# Finding the pressure that gives CF4 (C2/c) a desired minimum direct gap

To find out which pressure gives CF4 (C2/c) a minimum direct gap of 10.87 eV, within 0.03 eV, we carry out a series of r2SCAN+D3(BJ) calculations in the unnamed plane-wave code. Calculations are available only at the following settings: 0, 1, 2, 3 and 4 GPa.

The search opens with a run at 0 GPa, which gives 10.53 eV. The opening run was placed at the edge of the range of settings. Its result fell short of the target, which leaves only the settings on one side to explore. Moving to 2 GPa gives 10.94 eV. The target lies between the results at 0 GPa and 2 GPa, so we try 1 GPa, which lies between them. It gives 10.77 eV. No available setting reaches the target of 10.87 eV within the tolerance. The neighbouring settings 1 GPa and 2 GPa give results on either side of the target, but both fall outside it. The closest is 2 GPa, with 10.94 eV. A straight line between the two results would reach the target at about 1.6 GPa.